This section determines the biaxial strain in the (001) plane at which the minimum direct gap of Ga3InO6 (Cm) reaches 1.53 eV, within 0.01 eV. The question is answered by calculations with PBE in Quantum ESPRESSO. Only the settings 0, +0.5, +1 and +1.5 % are accessible to calculation.

At +1 %, the first run produces a value of 1.56 eV.

The value exceeds the target, but one run gives no indication of the direction to take. A second run at +1.5 % gives 1.49 eV. The settings +1 % and +1.5 % are adjacent among those available, and the target of 1.53 eV lies between their results, yet neither result falls within the tolerance. The closer of the two is +1 %, with 1.56 eV. Linear interpolation between the two results places the target at about +1.21 %.